The goal is to find the strain along [0001] under uniaxial stress at which the mean nearest-neighbour distance for GaAgO2 (R-3m) comes to 2.029 Å, within 0.001 Å. I ran r2SCAN calculations in VASP at several settings. Keep in mind that runs are only possible at -0.8, 0, +0.8 and +1.6 %, so the answer has to be one of those settings.

The first run, at 0 %, gives 2.024 Å. The current value is too low, and stretching a crystal usually moves its atoms apart. That makes +0.8 % the sensible next step. It gave 2.029 Å. Good enough, as it's inside the tolerance, and the search ends there.